For Li5BiO (F-43m), we seek the pressure at which the lattice parameter a comes to 7.70 Å within 0.03 Å, using r2SCAN+D4 calculations in VASP. Calculations are available only at 0, 2, 4 and 8 GPa, so the answer must be chosen from these settings.

The search begins at 8 GPa with a value of 7.31 Å. It is known that pressure usually shortens the lattice parameters. The present value is too low, so the search moves to 2 GPa and obtains 7.68 Å. The target of 7.70 Å is thereby reached within the tolerance, after two runs in total.